# Finding the share of Sb replaced by Nb that gives Sb3O7F (Cmmm) a target formation energy

Target: a formation energy of -1.74 eV/atom for Sb3O7F (Cmmm), within 0.06 eV/atom. The share of Sb replaced by Nb is varied. Runs use SevenNet-0 in SevenNet. Runs are available only at 0, 33.3, 66.7 and 100 %.

At 100 %, the first run gives -2.62 eV/atom.

First run: extreme setting, value too low. Remaining settings lie on one side. Run at 33.3 % gives -1.74 eV/atom.

That is close enough to -1.74 eV/atom. Search done after two runs.